For BeTe (zinc blende), the minimum direct gap should come to 3.2 eV, within 0.1 eV, and the task is to find the shear strain between [110] and [001] that does this. Calculations are made with r2SCAN+D3(BJ)-ATM in the unnamed plane-wave code. The structures used here come from earlier relaxations with r2SCAN. Runs are possible only at the following settings: 0, +2.25, +4.5 and +6.75 %.

Starting at 0 %, the calculation gives 4.0 eV. The value from the first run, taken at an end of the range, was too high. The settings left to try all lie on the same side of it. Of these, +2.25 % is next, with a result of 3.8 eV. Closer, but not there yet. I continue to +4.5 % and get 3.5 eV. A straight line through the last two runs reaches the target at about +6.8 %. The nearest available setting is +6.75 %, which gives 3.3 eV. That is close enough to the target of 3.2 eV, and the search stops after four runs.

The runs described so far are listed below in the order in which they were done.

| strain (%) | minimum direct gap (eV) |
|---|---|
| 0 | 4.0 |
| 2.25 | 3.8 |
| 4.5 | 3.5 |
| 6.75 | 3.3 |